We searched 16 crystals that contain cobalt for one with a density of 6.7 g/cm³, within 0.3 g/cm³, calculating the density of each candidate in turn with PBEsol in VASP. The following table lists the mean atomic mass, already known for each candidate.

```
candidate      structure  mean atomic mass (u)
ZrHfCo4SiGe3        Amm2                    75
Fe3CoNi4              Pm                    58
NbAl2Co           P4/mmm                    51
Mn2CoPt           P4/mmm                    91
CoCuPdPt            Pmmm                   106
Co2PdPtO4           C2/m                    60
Sr2FeCoO6          Fm-3m                    39
Co3Ge         Cu3Au type                    62
InCo6BiN2         P4/mmm                    71
CoCuAu4Sn2          I4mm                   143
Al2CoAg           P4/mmm                    55
Fe2Co3Pt           P-3m1                    81
CoNiCu4             R-3m                    62
Co3Cu3Bi2           Amm2                    98
CoNiSn2            P-3m1                    89
Co2NiSiGe2          P3m1                    58
```

The choice of the next candidate followed earlier results for crystals that contain cobalt, in which a higher mean atomic mass was mostly accompanied by a higher density.

1. We started with Co2PdPtO4, which gave 10.0 g/cm³.
2. Since the value was too high, the next candidate had a lower mean atomic mass. This was Sr2FeCoO6, with a mean atomic mass of 39 u, and it gave 5.9 g/cm³.
3. From the last two results, a linear estimate pointed to a mean atomic mass of about 43 u. Among the remaining candidates, NbAl2Co was closest, with 51 u, and its result was 6.1 g/cm³.
4. That was too low, so a crystal with a higher mean atomic mass came next: Fe3CoNi4, whose mean atomic mass was 58 u. It gave 9.0 g/cm³.
5. A linear estimate based on the last two results gave a mean atomic mass of about 52 u. Al2CoAg, with 55 u, came nearest of the candidates left and gave 6.7 g/cm³.

With this result close enough to 6.7 g/cm³, the search among the crystals was complete.